For Mg3TeSe2 (P3m1), we look for the biaxial strain in the (0001) plane giving a minimum direct gap of 1.91 eV, accepting results within 0.01 eV. The calculations use revPBE in Quantum ESPRESSO. These calculations start from structures that had already been relaxed with PBEsol. The permitted settings are fixed at -1.5, -0.75, 0, +0.75 and +1.5 %, and no other values can be requested.

At 0 %, the initial run yields 1.85 eV. Too low. A single run cannot indicate the direction of change, so we try -1.5 % next, which gives 1.77 eV. The change was in the wrong direction, so we turn back and run at +0.75 %, which yields 1.89 eV. Still short of the target, although the direction was correct. A run further on, at +1.5 %, returns 1.91 eV. This lies within the tolerance, so the search ends.